**The density of crystals that contain sulfur: locating a target value**

Calculations with LAK in VASP 6.6.1 are used to search 12 crystals that contain sulfur for one with a density of 4.48 g/cm³, within 0.20 g/cm³. Only one candidate is calculated at a time.

The following table gives the known mean atomic mass of every candidate.

```
candidate  structure  mean atomic mass (u)
TiPbSO2       P4/mmm                    64
Bi2SO2        I4/mmm                    96
Zn3SeS2        I-4m2                    57
CdHg3S4          R3m                   105
BaTiS3          P3m1                    56
MgS        rock salt                    28
SnPbSO2       P4/mmm                    78
AlCuS2           R3m                    39
CdHgSeS         Pmm2                   106
SnPb2S3        P-3m1                   105
MgS         wurtzite                    28
HfS          WC type                   105
```

The selection is guided by earlier results for crystals that contain sulfur, in which a higher mean atomic mass mostly accompanies a higher density.

A first calculation is made for MgS (rock salt), giving 2.65 g/cm³.

The value lies below the target. A candidate with a higher mean atomic mass is therefore needed, and Zn3SeS2, with 57 u, is calculated, giving 4.38 g/cm³.

This crystal is therefore the one sought, and the search is ended.